To find at which shear strain between [1-100] and [0001] the mean nearest-neighbour distance of MgCdC2O6 (R-3) comes to 1.4760 Å, within 0.0005 Å, we ran calculations with WC in SIESTA 5.4.2. Calculations can be run only at the following settings: 0, +1.8, +3.6 and +5.4 %.

A first run at 0 % gives 1.4823 Å.

The starting setting sat at the edge of what is available, and the value it produced is too high. That leaves only settings on one side. Running +1.8 % next gives 1.4792 Å.

The straight line through the last two points crosses the target at about +3.7 %. Running at +3.6 %, the closest available setting, gives 1.4760 Å.

That is within the accepted range of the target, so the search finishes here.